# Identification of a crystal with a specified mean nearest-neighbour distance among crystals of space group R3m

The task was to find which of 12 crystals of space group R3m has a mean nearest-neighbour distance of 2.1849 Å, within 0.0200 Å. The mean nearest-neighbour distance was calculated for one candidate at a time with MACE-MPA-0 in MACE 0.3.16.

For all candidates, the mean atomic mass was available beforehand, as listed below.

<table>
<tr><th>candidate</th><th>mean atomic mass (u)</th></tr>
<tr><td>Ti2NbMoC4</td><td>41.58</td></tr>
<tr><td>Ga7As3PN3</td><td>56.13</td></tr>
<tr><td>Si4Ge5Sn</td><td>59.42</td></tr>
<tr><td>AlGa7As6N2</td><td>62.04</td></tr>
<tr><td>NaAgO</td><td>48.95</td></tr>
<tr><td>Mn2Hg2SeS3</td><td>85.78</td></tr>
<tr><td>In4SbP2N</td><td>82.12</td></tr>
<tr><td>Ge4TeSe3</td><td>81.88</td></tr>
<tr><td>AlIn4P5</td><td>64.11</td></tr>
<tr><td>NiCuAgSn</td><td>87.20</td></tr>
<tr><td>MgCd3S4</td><td>61.22</td></tr>
<tr><td>Al4Bi3AsO12</td><td>50.09</td></tr>
</table>

Earlier results for crystals of space group R3m showed that those with a higher mean atomic mass mostly had a larger mean nearest-neighbour distance. This trend was used to choose the next candidate.

The search started with Si4Ge5Sn, which gave 2.4331 Å. The value was above the target. Ti2NbMoC4 followed, with a lower mean atomic mass of 41.58 u, and yielded 2.1835 Å. The search ended with Ti2NbMoC4, whose result of 2.1835 Å met the target. It required two runs in all.